# Screening of crystals that contain lead for a target elastic constant C11

Calculations with r2SCAN in the unnamed plane-wave code are used to find, among 11 crystals that contain lead, a crystal whose elastic constant C11 equals 58.96 GPa to within 10.00 GPa. Only one candidate is calculated at a time.

For each candidate, the formation energy has been obtained in earlier calculations. These values are collected in the table below.

| candidate | formation energy (eV/atom) |
|---|---|
| Ac2ZnPb (Heusler) | -0.44 |
| Ba2TiPbO6 (P4/mmm) | -2.63 |
| PbZrO3 (cubic perovskite) | -2.66 |
| Pb3SeS2 (P-3m1) | -0.69 |
| RbPbI3 (cubic perovskite) | -1.24 |
| Pb6TeSe5 (P3m1) | -0.53 |
| NbPbO3 (cubic perovskite) | -2.17 |
| Ca3La3CdPb (R-3m) | -0.27 |
| LaScPb (I4/mmm) | -0.66 |
| Sr2ZrPbO6 (Fm-3m) | -2.69 |
| WPbO4 (I4_1/amd) | -2.04 |

Among crystals that contain lead, earlier results indicate that the elastic constant C11 is mostly lower where the formation energy is higher. This trend was used in selecting candidates.

A first calculation is performed for Sr2ZrPbO6 and yields an elastic constant C11 of 285.89 GPa.

A crystal with a higher formation energy is required because the result lies above the target. Pb3SeS2, with a formation energy of -0.69 eV/atom, is calculated next and gives 94.95 GPa.

From a linear estimate, a formation energy of about -0.31 eV/atom is expected to give the target. The calculation is therefore performed for Ca3La3CdPb (-0.27 eV/atom), the closest remaining candidate, giving 56.27 GPa.

This is within the tolerance of the target, 58.96 GPa, and this crystal is therefore identified as the one sought. The search ended after three runs.